Using PBEsol in Quantum ESPRESSO 7.5, I searched for the thickness of a film with (111) faces that brings the density of states near the Fermi level of Ni3Si (Cu3Au type) to 0.953 states/eV per atom, within 0.009 states/eV per atom. The settings are limited to 4, 6, 8 and 10 Å, so any run has to use one of them.

I began with a run at 8 Å and got 1.011 states/eV per atom. The value is too high, and one run alone does not show the direction. A second run at 10 Å gave 0.947 states/eV per atom. Since this lies within the tolerance, no further runs were needed. The search took two runs in total.